The target is a change in volume per atom of 2.15 %, with a tolerance of 0.20 %. There are 12 point defects in crystals that contain sulfur to choose from. Each change in volume per atom comes from a PBE+D3(BJ) calculation in GPAW.

Each candidate has a known distance to the site's neighbours from previous calculations. The table shows these values.

| candidate | crystal structure | defect | mean distance to neighbours (Å) |
|---|---|---|---|
| ZrTi2S6 | P-3m1 | Sc-doped, cell of 36 atoms | 2.512 |
| TiSnTeS3 | P3m1 | As-doped, cell of 24 atoms | 2.624 |
| MoSnS4 | P-6m2 | 6.25% Cl | 2.786 |
| Sn4Se7S | Pm | I-doped, cell of 24 atoms | 3.049 |
| WMo3TeS7 | P3m1 | Sb-doped, cell of 36 atoms | 2.815 |
| GaIn3Se3S | P3m1 | Zn-doped, cell of 32 atoms | 2.515 |
| MoTeS | P6_3mc | Sb-doped, cell of 24 atoms | 2.815 |
| ZrTiSn2S8 | P3m1 | 12.5% P | 2.488 |
| Ga3InSe2S2 | P3m1 | Zn-doped, cell of 32 atoms | 2.370 |
| PtSeS | P3m1 | Al-doped, cell of 24 atoms | 2.523 |
| Mo2Se3S | P3m1 | Bi-doped, cell of 24 atoms | 2.796 |
| TaWSe3S | P3m1 | Bi-doped, cell of 24 atoms | 3.027 |

Earlier results for point defects in crystals that contain sulfur show a trend. Those with a larger distance to the site's neighbours mostly have a larger change in volume per atom. This trend guides the choice of candidates. The first crystal tried is Sb-doped MoTeS, with a change in volume per atom of 3.51 %. The value exceeds the target. The search moves to a smaller distance to the site's neighbours. As-doped TiSnTeS3 has 2.624 Å and gives -1.44 %. A straight line through the last two results puts the target at a distance to the site's neighbours of about 2.763 Å. Of the crystals left, MoSnS4 with 6.25% Cl comes nearest, with 2.786 Å. It gives 2.07 %. This matches the target of 2.15 % within the tolerance. The search ends with this crystal.